Among 13 films that contain tellurium, we want one with an electron affinity of 3.22 eV, give or take 0.06 eV. The calculations use HISS in the unnamed code and treat one candidate per run. The crystal structures were relaxed beforehand with PBEsol, a different method from the one used for these values.

Earlier calculations have already provided the band gap of these candidates. They are listed here.

```
candidate	crystal structure	film	band gap (eV)
MgZnTe2(110)	–	11 Å, Te at the surface	3.1
GeSn4Te5(11-20)	R-3m	8.8 Å	0.8
ZrInAgTe3(010)	P2_1/m	8.2 Å	1.2
Mg5Zn5Te6Se4(110)	–	11 Å, Se at the surface	3.0
Rh4SbAs3Te4(001)	–	12 Å, Sb at the surface	0.8
Ag6TeO6(10-11)	R-3	10.0 Å	1.8
TeO2(101)	P4_12_12	4.1 Å	3.7
Rh4As3PTe4(001)	–	12 Å, P at the surface	0.7
Hg2Pb3Te5(11-20)	–	11 Å, Hg at the surface	0.8
Rh4BiAs3Te4(001)	–	12 Å, Bi at the surface	0.6
Mg5Zn5Te6S4(110)	–	11 Å, S at the surface	2.8
Ge2Pb3Te5(11-20)	–	11 Å, Ge at the surface	0.4
RhAsTe(001)	–	12 Å, As at the surface	0.8
```

The search is guided by a trend seen in earlier results for films that contain tellurium. Those with a larger band gap mostly have a smaller electron affinity. The search begins with Ge2Pb3Te5(11-20), whose electron affinity is 4.49 eV. The result is above the target. We move to a crystal with a larger band gap, Mg5Zn5Te6Se4(110) at 3.0 eV, and obtain 3.36 eV. A straight line through the last two results puts the target at a band gap of about 3.3 eV. Of the candidates left, MgZnTe2(110) comes nearest (3.1 eV), and it gives 3.22 eV. Its result is within the tolerance, so the search stops here with this crystal as the answer.